## Search over strain along [001] under uniaxial stress for a set density in Ga5InN6 (Cm)

We want the strain along [001] under uniaxial stress that brings the density of Ga5InN6 (Cm) to 6.264 g/cm³, give or take 0.006 g/cm³. Calculations with PET-OMAD-S, run in UPET 0.3.1, are used to find it. Runs can only be done at 0, +1, +2 and +3 %. Nothing in between is available.

The first run, at 0 %, gives 6.302 g/cm³. Current result too high. Physically, stretching a crystal usually lowers its density. That points towards +1 %, which returns 6.266 g/cm³. This meets the target of 6.264 g/cm³ to within the tolerance, and the search ends.